Band gap of Mg4Zn3O7 (Imm2) as a function of biaxial strain in the (010) plane

This run series determines the biaxial strain in the (010) plane at which the band gap of Mg4Zn3O7 (Imm2) reaches 1.869 eV, within 0.020 eV. Each run is a PBE calculation in VASP. Calculations are restricted to the settings 0, +1, +2 and +3 %.

The search starts at 0 %. The result is 2.085 eV.

With +1 %, the second run gives 1.974 eV. It is chosen because the first run, made at the end of the range, gave a value that is too high. Only one side of the range was left to search.

A linear estimate from the last two runs puts the target near +1.9 %. The closest setting that can be used is +2 %. It gives 1.872 eV.

The result matches the target of 1.869 eV within the tolerance. No further runs are needed.

The runs described above are listed below in chronological order.

| strain (%) | band gap (eV) |
|---|---|
| 0 | 2.085 |
| 1 | 1.974 |
| 2 | 1.872 |